# Setting pressure for a target lattice parameter c in YOF (R-3m)

Which pressure gives YOF (R-3m) a lattice parameter c of 19.0096 Å? The tolerance is 0.0200 Å. Runs with PBE in CP2K settle this. The permitted settings are 0, 2.5, 5 and 10 GPa. Runs at other settings are not possible.

At 0 GPa the result is 19.1413 Å. It is known that pressure usually shortens the lattice parameters. The value reached so far is too high. The next run therefore uses 5 GPa. Its result is 18.8715 Å. A straight line through the two latest points reaches the target at roughly 2.4 GPa. The setting 2.5 GPa comes closest. The run there gives 18.9972 Å. This lies within the tolerance, and the search ends.